The task is to locate the strain along [110] under uniaxial stress for which the band gap of ZrO2 (P4_2/nmc) equals 4.004 eV, with a tolerance of 0.010 eV. All runs use PBE in CP2K. The crystal structures were relaxed beforehand with PBEsol. Calculations are available only at 0, +1, +2 and +3 %, so the question can be answered only for these settings.

The first run, at 0 %, gives 4.101 eV.

Because the opening run at the extreme end of the range already produced a value above the target, the search could move in one direction only. At +2 % the result was 3.913 eV.

A straight line through the last two runs reaches the target at about +1.0 %. The nearest available setting is +1 %, which gives 4.010 eV.

With this value inside the tolerance, no further runs are needed.